This search looks for the strain along [0001] under uniaxial stress that brings the minimum direct gap of Al3GaIn2N6 (P31m) to 1.42 eV within 0.02 eV, using Quantum ESPRESSO with PBE. The set of settings that can be run is fixed to -2.4, -1.2, 0, +1.2 and +2.4 %.

To begin, we calculate at −1.2 %. The result is 1.50 eV.

This is too high. To find out which way the value moves, we make a second run at 0 % and get 1.41 eV.

Since the value is within the tolerance, the workflow stops at this point.

Exactly 1.42 eV would correspond to about −0.13 %, going by interpolation between the runs.